At which pressure does the lattice parameter c of NaMgHBr2 (Pmmm) reach 7.357 Å, within 0.006 Å? I answer this question with PBEsol calculations in Quantum ESPRESSO. I can only run the calculation at the following settings: 0, 0.5, 1, 1.5 and 2 GPa.

I begin at 0 GPa, which gives 7.448 Å. My result is too high at this point. Since pressure usually shortens the lattice parameters, the next setting should be 0.5 GPa. It gives 7.414 Å. A linear estimate based on the last two runs gives about 1.34 GPa. Since 1.5 GPa is the nearest setting available, I run it and find 7.353 Å. This is within the tolerance, so the search ends here.